# Which of the crystals that contain carbon has the wanted band gap

The task: among 14 crystals that contain carbon, find one with a band gap of 0.914 eV, give or take 0.090 eV. Each candidate is calculated separately with GFN1-xTB, using tblite 0.8.0.

Here is the volume per atom of each candidate, taken from earlier calculations.

\begin{tabular}{lrr}
\hline
candidate & structure & volume per atom (Å³) \\
\hline
TaSi5Ge3C3 & Cm & 15.94 \\
SiC5 & P3m1 & 7.27 \\
SiC3 & P3m1 & 8.25 \\
Si3Ge3SnC & Pm & 20.21 \\
Si4Ge2PbC3 & Imm2 & 17.03 \\
Si4GeC3 & P3m1 & 14.37 \\
VSi3C4 & P3m1 & 11.11 \\
ZrSi3C4 & P3m1 & 12.63 \\
Si4SnC5 & Imm2 & 11.61 \\
Si7SnC8 & Cm & 11.50 \\
Si5Ge4C & I-4m2 & 20.13 \\
GeSiC2 & P6\_3mc & 11.79 \\
SiC3 & Pmm2 & 11.24 \\
Si4Ge2SnC & Cm & 20.36 \\
\hline
\end{tabular}

Earlier results for crystals that contain carbon show that those with a larger volume per atom mostly have a smaller band gap. We use this to guide the choice.

1. First up is SiC3 (P3m1), with a result of 1.677 eV.
2. Too high a result points to a larger volume per atom, and Si7SnC8, at 11.50 Å³, is calculated next, yielding 2.220 eV.
3. The result for Si7SnC8 moved away from the target, against the rule of thumb. So the volume per atom is not all that counts here. Since the result exceeds the target, the next candidate has a larger volume per atom. This is Si4Ge2PbC3 (17.03 Å³), which gives 0.000 eV.
4. Drawing a straight line through the last two points, we expect the target near a volume per atom of 14.75 Å³. The closest candidate left is Si4GeC3, at 14.37 Å³. Its result is 0.000 eV.
5. This is too low, so a crystal with a smaller volume per atom is chosen next: Si4SnC5, with a volume per atom of 11.61 Å³. It gives 1.807 eV.
6. A linear estimate from the last two results suggests a volume per atom of roughly 12.97 Å³. We take ZrSi3C4, whose volume per atom of 12.63 Å³ is nearest, and get 0.884 eV.

This crystal fits the target, and the search is done.